We sought the share of Zr replaced by V at which the density of ZrB2 (P6/mmm) reaches 5.91 g/cm³, within 0.05 g/cm³, using PBEsol calculations in Quantum ESPRESSO 7.5. The calculations are limited to 0, 33.3, 66.7 and 100 %.

The first run, at 66.7 %, gave 5.57 g/cm³. The value was too low, but one run cannot show the direction. We therefore ran a second calculation at 33.3 % and obtained 5.88 g/cm³. This lies within the tolerance of the target value. No further runs are needed.